To find the isotropic strain giving BaTiO3 (cubic perovskite) a pressure of −8.9 GPa (tolerance 0.5 GPa), a series of PBEsol calculations was carried out in the unnamed code. Calculations are available only at +0.6, +1.2, +1.8, +2.4 and +3 %.

Starting at +2.4 %, the result is −10.9 GPa. At this stage the result is too low. It is known that compressing the lattice raises the pressure, so the search moved to +1.2 %, which gave −6.0 GPa.

The last two runs, joined by a straight line, reach the target at approximately +1.91 %. The next run is therefore at +1.8 %, which gives −8.6 GPa. The result is within the tolerance, and no further runs are needed.